The task is to find the biaxial strain in the (0001) plane at which the volume per atom of GaInSe2 (P-6m2) reaches 27.26 Å³, within 0.06 Å³. This is answered by calculations with PBE+D3(BJ) in VASP. Runs are possible at -1.6, -0.8, 0, +0.8 and +1.6 %, and at no intermediate or other setting.

A first run is made at −0.8 %. It gives 26.63 Å³. With the value too low, the choice of the next setting follows from physics: stretching a crystal usually gives it more volume. The run at 0 % gives 26.94 Å³. A linear estimate from the last two results places the target at about +0.83 %. The closest setting available, +0.8 %, gives 27.24 Å³. This is within the tolerance, and the search ends here.